## Screening crystals with the zinc-blende structure for a target band gap

Which of 14 crystals with the zinc-blende structure has a band gap of 1.03 eV, within 0.10 eV? The band gap is calculated for one candidate at a time with r2SCAN+D3(BJ)-ATM in the unnamed plane-wave code. Known values of volume per atom, from earlier calculations, are collected in the table below for all candidates.

| candidate | volume per atom (Å³) |
|---|---|
| BP | 11.57 |
| GaS | 24.40 |
| InP | 25.48 |
| ZnTe | 28.16 |
| CdSe | 28.48 |
| InAs | 28.16 |
| BAs | 13.56 |
| BSb | 17.89 |
| HgSe | 29.19 |
| ZnSe | 22.46 |
| HgTe | 35.00 |
| GaSb | 28.45 |
| ZnS | 19.35 |
| MgSe | 25.96 |

Earlier results for crystals with the zinc-blende structure show that those with a larger volume per atom mostly have a smaller band gap. This guides the choice of candidates.

For HgSe, the first candidate, the result is 0.00 eV. This is too low, so a crystal with a smaller volume per atom comes next: ZnSe, whose volume per atom is 22.46 Å³. It gives 1.92 eV. The last two results, joined by a straight line, point to a volume per atom of about 25.58 Å³. Taking InP (25.48 Å³), the closest remaining, gives 1.09 eV. The target of 1.03 eV is met within the tolerance by this crystal, and no further candidates are needed.